We search 11 crystals of four elements for a minimum direct gap of 1.95 eV, within 0.20 eV, calculating one candidate at a time with HSE06@PBE in GPAW 26.7.0. We take the crystal structures as relaxed beforehand with PBE, and compute everything here on top of them. The mean atomic mass is known for each crystal, and we list it below:

```
candidate           mean atomic mass (u)
K2MgGeO4 (F-43m)                   29.89
Zr2SiGeO8 (R3m)                    34.26
K2MgPbO4 (F-43m)                   46.71
Sr2ZrSnO6 (Amm2)                   48.12
NaGe2BiP4 (I-4)                    62.64
CdPbSeS (Cm)                      107.66
Ba3SrI4O2 (Cm)                    103.92
TaInSn2O6 (P4/mmm)                 62.92
Li2TaNbO6 (Amm2)                   38.37
CdHgPCl (Pmm2)                     94.86
Ba2ZnB6O12 (R-3)                   28.42
```

Earlier results for crystals of four elements show that those with a higher mean atomic mass mostly have a smaller minimum direct gap. We use that to pick which candidate to try.

1. Our first calculation, for Ba3SrI4O2, gives a minimum direct gap of 4.47 eV.
2. Since we're above the target, we try CdPbSeS, with its higher mean atomic mass of 107.66 u. It gives 2.14 eV.

That is the one we want, so we stop the search after two runs.